### Which biaxial strain in the (001) plane yields the wanted Fermi velocity in MnCoNiPt (Pmmm)

The goal is the biaxial strain in the (001) plane at which MnCoNiPt (Pmmm) has a Fermi velocity of 2.909 ×10⁵ m/s, to within 0.020 ×10⁵ m/s. Each run uses PBE in FLEUR. The available settings are 0, +1.5, +3 and +4.5 %. No others can be computed.

Start at 0 %. This gives 2.585 ×10⁵ m/s. The result is too low, and the first run sat at the edge of the range. So only one direction is left. Running +3 % gives 2.896 ×10⁵ m/s. This meets the target, 2.909 ×10⁵ m/s, within the tolerance. The search took two runs.